Calculations with PET-OMat-S in UPET 0.3.1 were run one candidate at a time to find which of 14 crystals that contain magnesium gives a maximum zone-centre phonon frequency without LO shift of 556.04 cm⁻¹ within 10.00 cm⁻¹. The table below records the mean nearest-neighbour distance of each candidate, as obtained in earlier calculations.

| candidate | structure | mean nearest-neighbour distance (Å) |
|---|---|---|
| SrMgTeSe | R3m | 2.98 |
| MgZn2HgTe4 | P-4m2 | 2.73 |
| Y3Mg4Sc | Im-3m | 3.25 |
| Mg2Zn5CdSe8 | R3m | 2.51 |
| LaMg2Pt9 | R-3m | 2.75 |
| MgRhGe3 | I4mm | 2.59 |
| MgSnN2 | P-6m2 | 2.16 |
| KNdMgHg | F-43m | 3.43 |
| Mg3PtTe2Se2 | Pmmm | 2.78 |
| MgAlPt2 | P2_1 | 2.60 |
| MgCdCuO3 | Cmcm | 2.03 |
| MgHg2Te3 | Imm2 | 2.84 |
| MgCu2Ge | Heusler | 2.66 |
| Mg3Zn3As4 | P-42m | 2.61 |

Earlier results for crystals that contain magnesium showed that those with a larger mean nearest-neighbour distance mostly had a lower maximum zone-centre phonon frequency without LO shift. This trend was used to choose the next candidate.

1. The search started with Mg3Zn3As4, which gave 316.69 cm⁻¹.
2. Too low. The next candidate, MgCdCuO3, had a smaller mean nearest-neighbour distance (2.03 Å) and gave 591.33 cm⁻¹.
3. Drawing a straight line through the last two points gave a mean nearest-neighbour distance of about 2.10 Å. MgSnN2, with 2.16 Å, was nearest among those left and yielded 553.43 cm⁻¹.

This crystal fulfilled the target, 556.04 cm⁻¹, and the search ended after three runs.